One candidate at a time, the elastic constant C12 of 16 crystals of the CsCl type is calculated with r2SCAN in VASP 6.6.1 until one comes to 113 GPa, within 5 GPa. Candidates and their mean nearest-neighbour distance, from prior calculations:

```
candidate  mean nearest-neighbour distance (Å)
YAl                                      3.119
ThP                                      3.081
AlPd                                     2.643
MgRh                                     2.675
ThAs                                     3.162
HfCo                                     2.738
BaHg                                     3.600
CoSn                                     2.716
NbMo                                     2.797
YRh                                      2.961
ScCd                                     3.054
ScRh                                     2.784
CsI                                      3.996
ScGa                                     2.894
RuGe                                     2.610
AlIr                                     2.593
```

In earlier results for crystals of the CsCl type, the elastic constant C12 is mostly lower when the mean nearest-neighbour distance is larger. This is used to choose the next candidate.

1. The search starts with RuGe, which gives 135 GPa.
2. Too high. The next choice is ScRh, whose mean nearest-neighbour distance is larger at 2.784 Å. It yields 112 GPa.

It matches the target of 113 GPa. Search complete after two runs.